Biaxial strain in the (0001) plane as a control parameter for the strain normal to the plane of ZnCd3S4 (P3m1)

For ZnCd3S4 (P3m1), the biaxial strain in the (0001) plane required to bring the strain normal to the plane to 1.91 %, within 0.20 %, was established by a series of LDA calculations with GPAW 26.7.0. Runs can be performed only at the settings -2.4, -1.2, +1.2 and +2.4 %, and no intermediate values are accessible.

A value of 1.01 % resulted from the initial run at -1.2 %.

The value obtained so far was too low. Since a crystal that is stretched in a plane usually gets thinner across it, the search moved to -2.4 %, which gave 2.05 %.

The target of 1.91 % is thus met within the tolerance, and the search was concluded after two runs.